# Setting the in-plane stress of Cu2Ir2W3Mo (Pm) by means of the biaxial strain in the (010) plane

The question here is at which biaxial strain in the (010) plane the in-plane stress of Cu2Ir2W3Mo (Pm) reaches −19.4 GPa, within 2.0 GPa. I answered it with PBEsol calculations in VASP 6.6.1. Only a fixed set of settings could be run, namely -3, -1.5, +1.5 and +3 %.

A first run at −1.5 % resulted in −9.5 GPa. It is known that more stretching needs more tensile stress. Because the current value was too high, this pointed to −3 % as the next setting, and the run there gave −20.8 GPa. The result meets the target of −19.4 GPa within the tolerance, which ended the search after two runs.